Finding the biaxial strain in the (0001) plane that gives Zn2TeS (P3m1) a desired minimum direct gap

The question addressed here is at which biaxial strain in the (0001) plane the minimum direct gap of Zn2TeS (P3m1) reaches 0.23 eV, within 0.01 eV, and it is answered by PBEsol calculations in GPAW. Calculations are available only at -3, -2, -1 and 0 %, so the answer can be given only in terms of these settings.

The search begins at -3 %, where the calculation yields 0.15 eV.

The opening run used a setting at the limit of the range, and its value turned out to be too low. This left only one side of the range open, so the search moved on to -1 %, where the value was 0.23 eV. The result is thus within the tolerance, which concludes the search after two runs.